Using VASP 6.6.1 and PBEsol, a series of runs was performed on MoSi2 (I4/mmm) to locate the pressure at which its longitudinal speed of sound equals 8.84 km/s within 0.01 km/s. The available settings are limited to 0, 1.5, 3, 4.5 and 6 GPa.

The value obtained at 0 GPa, the starting point, is 8.64 km/s. With the first run at the outermost setting and its value too low, only settings on the opposite side are left to consider. The next run, at 3 GPa, gives 8.78 km/s.

Fitting a straight line to the two most recent points suggests about 4.3 GPa. The closest setting that can be used is 4.5 GPa, where the result is 8.84 km/s. The tolerance is satisfied with this run, which concludes the search after three runs.